**Dependence of the mean nearest-neighbour distance of Co3NiSiGe (Pm) on biaxial strain in the (010) plane**

Calculations with PBE, performed in the unnamed code, were used to establish at which biaxial strain in the (010) plane the mean nearest-neighbour distance of Co3NiSiGe (Pm) came to 2.3487 Å within a tolerance of 0.0006 Å. No settings other than 0, +1.5, +3 and +4.5 % could be used for the runs.

The first run, at +3 %, gave 2.3501 Å.

The current value was too high, and because stretching a crystal usually moves its atoms apart, the search turned to the side this implied. At 0 % the result was 2.3436 Å.

With the target enclosed by the runs at 0 % and +3 %, the next calculation was carried out at +1.5 % and yielded 2.3472 Å.

Although the settings +1.5 % and +3 % were neighbours whose results enclosed the target of 2.3487 Å, neither result fell within the tolerance. The nearest value, 2.3501 Å, came from +3 %. A linear estimate between the two put the target at about +2.3 %.